A crystal with the wanted effective hole mass among crystals that contain phosphorus

Which of 11 crystals that contain phosphorus reaches an effective hole mass of 2.81 mₑ, within 0.08 mₑ? We compute candidates one by one using PW91 in GPAW 26.7.0. We take structures that were relaxed beforehand with PBEsol, not with the method of these calculations.

The band gaps of the candidates come from earlier calculations and are listed below.

```
candidate	band gap (eV)
Li2TaPO6 (R3)	3.54
Al4Ga4As5P3 (Pm)	1.10
Al2In4As5P (Cm)	0.42
Al4Ga2Sb3P3 (Pm)	0.43
AlGaInP3 (Imm2)	1.51
GaB2P3 (I-4m2)	0.58
AlGa2As2P (I-4m2)	1.35
Al3Ga2InP6 (Cm)	1.54
Sc2AsPO8 (I-4m2)	4.01
Ga3AsP2 (P3m1)	1.26
Al2In2SbP3 (Amm2)	0.57
```

For crystals that contain phosphorus, earlier results link a larger band gap to a larger effective hole mass in most cases. That guides which candidate comes next.

First candidate: Al2In2SbP3. Its effective hole mass comes out at 0.19 mₑ. The result lies below the target. Next is Sc2AsPO8, whose band gap is larger (4.01 eV), and it yields 2.85 mₑ. That settles it. This crystal is the one sought, found after two runs.